This section searches 12 crystals of space group C2/m for a crystal with a formation energy of -1.3613 eV/atom, allowing a deviation of 0.0700 eV/atom. Calculations with MACE-MPA-0 in MACE 0.3.16 are carried out for one candidate after another.

The following table summarizes the mean nearest-neighbour distance of the candidates, as obtained in earlier calculations.

```
candidate    mean nearest-neighbour distance (Å)
NiCu6                                      2.538
LiBiO3                                     2.105
Al4SiO8                                    1.781
MnFe3Ni8                                   2.498
TaNbRe2                                    2.730
TiNbRe2                                    2.692
Ge3PbTe2Se2                                2.879
KSn2BiO6                                   2.106
NbWSi4                                     2.639
Zn4Cu                                      2.622
NbP2                                       2.447
ZrTi3N4                                    2.113
```

Among crystals of space group C2/m, a larger mean nearest-neighbour distance has mostly gone with a higher formation energy in earlier results, and the search makes use of this. The calculation for NiCu6, the first candidate, gives 0.0028 eV/atom. This is too high, so the next candidate should have a smaller mean nearest-neighbour distance: LiBiO3, with 2.105 Å. It gives -1.3298 eV/atom. This is close enough to the target of -1.3613 eV/atom, and the search among the crystals ends here.